I ask which of 14 crystals that contain niobium has a density of states near the Fermi level of 0.800 states/eV per atom, within 0.020 states/eV per atom, and calculate the density of states near the Fermi level one candidate at a time with r2SCAN in the unnamed plane-wave code.

For each candidate, earlier calculations provide the volume per atom, which I list below.

| candidate | structure | volume per atom (Å³) |
|---|---|---|
| Ta2Nb | CdI2 type | 18.045 |
| Nb2Si | CdI2 type | 17.718 |
| ZrNb2WN4 | P3m1 | 10.817 |
| HfTaNbC3 | Imm2 | 11.561 |
| NbAlC2 | P3m1 | 12.507 |
| NbAl2Co | I-4m2 | 14.314 |
| TiNbRu2 | P4/mmm | 15.042 |
| Ti2NbMoSi4 | Pmm2 | 15.119 |
| TiNb2CN2 | P-6m2 | 10.718 |
| HfNb2VC4 | R3m | 10.961 |
| ZrNb3N4 | Pmm2 | 10.971 |
| KNb2BiO6 | Fm-3m | 13.073 |
| Nb2Pd | P4/nmm | 17.006 |
| NbPt2 | I4/mmm | 16.236 |

Earlier results for crystals that contain niobium show that those with a larger volume per atom mostly have a higher density of states near the Fermi level. I use this trend to guide the choice of the next candidate.

I start with NbPt2, whose density of states near the Fermi level comes out as 0.434 states/eV per atom.

Since the value is too low, the next candidate should have a larger volume per atom. I take Ta2Nb (18.045 Å³), which yields 1.252 states/eV per atom.

A straight line through the last two results puts the target at a volume per atom of about 17.045 Å³. Of the remaining candidates, Nb2Pd (17.006 Å³) comes closest and gives 0.787 states/eV per atom.

This crystal matches the target of 0.800 states/eV per atom within the tolerance, so it is the one I was looking for. The search took three runs.